**Finding a crystal with a specified band gap among crystals that contain aluminium**

Among 10 crystals that contain aluminium, we seek one with a band gap of 8.08 eV within 0.10 eV. The calculations use r2SCAN as implemented in VASP, one candidate at a time.

Previous calculations provide the mean nearest-neighbour distance for all candidates. The table below collects them.

| candidate | structure | mean nearest-neighbour distance (Å) |
|---|---|---|
| Al2In2BiAs3 | Pm | 2.53 |
| TaAlW4Mo2 | P4/mmm | 2.74 |
| YAl3F12 | Im-3m | 1.81 |
| AlW2Mo3 | Pm | 2.70 |
| TiAlCu6 | Pmm2 | 2.52 |
| AlIn5As6 | Cm | 2.58 |
| AlGaIn2S6 | P1 | 2.28 |
| Al2GaN3 | I4/mmm | 2.02 |
| AlGa2InP4 | P-42m | 2.39 |
| AlNiAgPt | Pmmm | 2.64 |

The choice of candidates follows a trend in earlier results for crystals that contain aluminium. There, a larger mean nearest-neighbour distance mostly comes with a smaller band gap.

Our first candidate, AlNiAgPt, yields 0.00 eV. This falls short of the target. The next candidate has a smaller mean nearest-neighbour distance. We choose YAl3F12, with 1.81 Å, which yields 8.02 eV. This lies within the tolerance, so this crystal is the one looked for.